## A hunt through crystals of space group P3m1 for a given maximum zone-centre phonon frequency without LO shift

The task: find, among 14 crystals of space group P3m1, a crystal whose maximum zone-centre phonon frequency without LO shift comes within 20 cm⁻¹ of 653 cm⁻¹. UPET computes one candidate after the other with PET-MAD-S 1.6.

Earlier work has calculated the mean nearest-neighbour distance for all candidates. The table lists them.

| candidate | mean nearest-neighbour distance (Å) |
|---|---|
| Cd3Pb3Te4Se2 | 2.8504 |
| TiAl2W | 2.7650 |
| AlGaAsN | 2.0570 |
| K2Sn2SbP | 2.9850 |
| TaRuN2 | 1.9750 |
| ZrHfNbN3 | 2.2378 |
| SnPb5TeSe5 | 3.0969 |
| Al2BSbP2 | 2.2208 |
| BaSrCdAs2 | 3.0120 |
| HfNb2Mo3N6 | 2.2045 |
| Al4Sb3As | 2.5950 |
| TiSi4SnC4 | 1.9713 |
| MgZn5Se3S3 | 2.3760 |
| Hg4Se3S | 2.6414 |

Earlier data on crystals of space group P3m1 suggest that the mean nearest-neighbour distance and the maximum zone-centre phonon frequency without LO shift move apart: a larger mean nearest-neighbour distance mostly comes with a lower maximum zone-centre phonon frequency without LO shift. The choice of candidates follows this.

1. The first candidate is MgZn5Se3S3, and its maximum zone-centre phonon frequency without LO shift comes out at 369 cm⁻¹.
2. The result falls short. The next candidate, TiSi4SnC4, has a smaller mean nearest-neighbour distance of 1.9713 Å and yields 912 cm⁻¹.
3. The last two results, joined by a straight line, suggest a mean nearest-neighbour distance of about 2.1643 Å. Among those left, HfNb2Mo3N6 (2.2045 Å) fits best. Its result is 552 cm⁻¹.
4. Too low. We turn to AlGaAsN, whose mean nearest-neighbour distance is smaller at 2.0570 Å, and obtain 551 cm⁻¹.
5. The value for AlGaAsN moves the wrong way. Other factors besides the mean nearest-neighbour distance are at work, so we keep searching. Since the value lies below the target, we choose TaRuN2 for its smaller mean nearest-neighbour distance, 1.9750 Å. Its result is 662 cm⁻¹.

This is the crystal the search is after, found after five runs.